Among 11 point defects in crystals that contain boron, we look for one with a substitution energy of 2.1 eV ± 0.1 eV. Candidates are calculated one by one with SevenNet-l3i5 in SevenNet 0.13.0. From earlier calculations, the candidates have the following changes in volume per atom:

| candidate | crystal structure | defect | change in volume (%) |
|---|---|---|---|
| W2B | I4/mcm | Bi-doped, cell of 24 atoms | 2.478 |
| WMoB4 | R3m | Se-doped, cell of 24 atoms | 4.887 |
| BP | wurtzite | Sb-doped, cell of 72 atoms | 1.157 |
| VMoB4 | Pmmm | W-doped, cell of 24 atoms | 1.483 |
| TiNbB2 | Amm2 | Mo-doped, cell of 28 atoms | −0.822 |
| LaB5C | P4mm | Si-doped, cell of 28 atoms | 4.362 |
| Mg3Ni20B6 | Fm-3m | Co-doped, cell of 29 atoms | −0.106 |
| FeCo3B4 | Pm | Cu-doped, cell of 32 atoms | 0.837 |
| MoB | Cmcm | W-doped, cell of 28 atoms | 0.044 |
| BaTiB2O6 | R-3 | Sb-doped, cell of 40 atoms | 2.333 |
| FeNi3B4 | Pm | Co-doped, cell of 32 atoms | −0.235 |

In earlier results on point defects in crystals that contain boron, the substitution energy was mostly higher for those with a larger change in volume per atom. This trend guides the choice.

The search starts with Sb-doped BaTiB2O6, which yields 5.9 eV.

The value is too high. Moving to a smaller change in volume per atom, we take Mo-doped TiNbB2, whose change in volume per atom is −0.822 %, and obtain 0.1 eV.

A straight line through the last two results puts the target at a change in volume per atom of about 0.266 %. Of the remaining candidates, W-doped MoB comes nearest (0.044 %) and gives 0.2 eV.

The last result is below the target, so W-doped VMoB4 follows, whose change in volume per atom of 1.483 % is larger. It yields 1.7 eV.

The search ends without a match. Based on the results so far and the rule guiding the search, the wanted crystal should have a change in volume per atom between 1.483 % and 2.333 %, but none of the untried candidates falls in that range. The closest result was that of W-doped VMoB4, at 1.7 eV.